In this example, the question is at which thickness of a film with (110) faces the band gap of MgO (rock salt) reaches 2.126 eV, within 0.010 eV. To answer it, we run calculations with PBEsol in VASP. One detail to keep in mind is that the crystal structures were relaxed with r2SCAN before these calculations were made. Keep in mind that runs can only be done at the following settings: 6, 10.4, 14.9 and 19.3 Å.

As a first run, we take 14.9 Å. This gives 2.198 eV. This value is above the target, and one point alone does not show the direction to move. A second run at 19.3 Å gives 2.215 eV. Wrong direction this time, so we go to the other side, to 10.4 Å. The result is 2.123 eV. With 2.123 eV at 10.4 Å, we have reached the target. The search took three runs.